On the share of Bi replaced by Ge required for a given lattice parameter a of Bi7Sb (R3m)

Which share of Bi replaced by Ge brings the lattice parameter a of Bi7Sb (R3m) to 8.9744 Å, within 0.0070 Å? Calculations with MACE-MPA-0 in MACE 0.3.16 can answer this. The available settings are limited to 0, 3.57, 7.14 and 14.29 %, so the answer has to be taken from among these.

At 7.14 %, the calculation gives 8.9311 Å.

That is too low, and a single run does not show which way to go, so the next run was at 0 %. It gave 9.0077 Å.

Linearly, the target would be reached at about 3.1 %. The nearest setting available is 3.57 %, and it yields 8.9710 Å.

This lies within the tolerance, so the search ends here.